For Al4As3PO16 (I-4), where does the transverse strain hit 0.61 %, to within 0.10 %, as we vary the strain along [001] under uniaxial stress? We find out with PET-MAD-S 1.6 in UPET. We're limited here, because the only settings available for a run are -3, -1.5, +1.5 and +3 %.

Our opening run at -3 % yields 1.04 %. The value so far is too high, and since a crystal that is stretched in one direction usually shrinks across it, the next setting to try is -1.5 %, which gives 0.57 %. That is close enough, and with two runs made the search is finished. For exactly 0.61 %, interpolation between the runs gives about -1.63 %.